The search covers 16 crystals of space group R3m, looking for a band gap of 1.707 eV give or take 0.070 eV. Each candidate is calculated in turn, with optB88-vdW in SIESTA. Geometries come from an earlier relaxation with PBE. The mean atomic mass of each candidate is already known and is listed below.

```
candidate    mean atomic mass (u)
K4ZnBiAs                    72.24
LuCuPF                      72.12
LiInS2                      46.47
GeSn4Te4S                  108.99
ZrMoCN                      53.30
LiScS2                      29.00
BaSrTi2O6                   41.67
LuAuPF                     105.48
HfMoCN                      75.11
Li2MgGe2Sn                  50.36
Zn5Se4S                     67.48
Zn2Cd2Te3Se                102.17
LiGaS2                      35.20
TiMoCN                      42.46
YScGa2N4                    41.17
InGaZnO4                    44.85
```

Earlier results suggest a rule for crystals of space group R3m. Those with a higher mean atomic mass mostly show a smaller band gap, and the next candidate is picked accordingly. The search starts with LiInS2, whose band gap comes out at 0.614 eV. The result falls short. Choosing a lower mean atomic mass leads to LiScS2 (29.00 u), which gives 1.857 eV. Linear estimate from the last two results: a mean atomic mass of about 31.11 u. The closest remaining candidate is LiGaS2, at 35.20 u. It gives 0.633 eV. The search has come to an end with no match for 1.707 eV. Judging by the results and the rule behind the search, the mean atomic mass ought to be between 29.00 u and 35.20 u. None of the untried candidates sits in that band. Of those tried, LiScS2 was nearest, with 1.857 eV.